The thickness of a film with (11-20) faces at which GeTe (R3m) reaches a target surface energy

Runs with PET-OMAD-S in UPET 0.3.1 are used to find the thickness of a film with (11-20) faces at which GeTe (R3m) has a surface energy of 0.317 J/m², to within 0.004 J/m². Calculations are available only at the following settings: 4.2, 8.3, 12.5 and 16.6 Å.

The search begins at 16.6 Å, which gives 0.361 J/m². The search proceeds to 12.5 Å and obtains 0.342 J/m². This follows from the first run, made at the edge of the range, having returned too high a value, which left only one side to explore. Continuing in the same direction, the next run is made at 8.3 Å, and gives 0.315 J/m². As this falls within the tolerance, the search is complete.